We now ask at which biaxial strain in the (0001) plane the minimum direct gap of ScBi2SbTe6 (R3m) reaches 0.39 eV, to within 0.01 eV, and we answer this with calculations using LDA in SIESTA. Before these calculations were made, the crystal structures had been relaxed with a different method, PBE+D3(BJ). Here the choice is limited: a run can be performed at -1.2, 0, +1.2 and +2.4 %, and at no other setting.

Our first run is made at 0 % and returns 0.48 eV.

The value is above the target, but from one run alone we cannot tell in which direction to go. A second run at -1.2 % gives 0.56 eV.

A linear estimate from the last two runs places the target near +1.3 %. The nearest setting we can use is +1.2 %, and there the calculation gives 0.39 eV.

Since this is within the tolerance of the target, the search ends at this point.